To see at which pressure PdS (P4_2/m) attains a volume per atom of 17.088 Å³, within 0.070 Å³, we run a sequence of calculations with PBE in CP2K. We should keep in mind that runs can only be made at the following settings: 0, 3, 6 and 12 GPa.

The first run, at 0 GPa, gives 17.913 Å³. The value so far is too high. Since pressure lowers the volume per atom, the next setting should lie on the side this indicates, and so we take 6 GPa, which gives 17.079 Å³. That meets the tolerance, and we can stop after two runs. If we interpolate between the runs, the value of exactly 17.088 Å³ falls near 5.94 GPa.